## Search over pressure for a given elastic constant C44 of Li2S (antifluorite)

The question addressed here is which pressure gives Li2S (antifluorite) an elastic constant C44 of 51.65 GPa, to within 0.90 GPa. Runs are carried out with PBE in VASP 6.6.1. The set of permitted settings is limited to 0, 5, 10, 15 and 20 GPa, and any run must use one of these.

Run one is made at 0 GPa and gives 33.20 GPa. The first run was made at one end of the range of settings, and its value came out too low. Only settings on one side of it therefore remain, so 5 GPa was run next, giving 40.59 GPa. The last step went the right way but not far enough, so the next run is at 10 GPa, further on. It gives 45.45 GPa. Fitting a straight line to the last two results puts the target at roughly 16.4 GPa. The closest setting that can be used is 15 GPa, and it gives 48.80 GPa. The last two points, joined by a straight line, meet the target at around 19.3 GPa. Taking the nearest available setting, 20 GPa, the result is 51.20 GPa. The result is within tolerance, which concludes the search.

For reference, the runs are summarised below in the sequence in which they were made.

| pressure (GPa) | C44 (GPa) |
|---|---|
| 0 | 33.20 |
| 5 | 40.59 |
| 10 | 45.45 |
| 15 | 48.80 |
| 20 | 51.20 |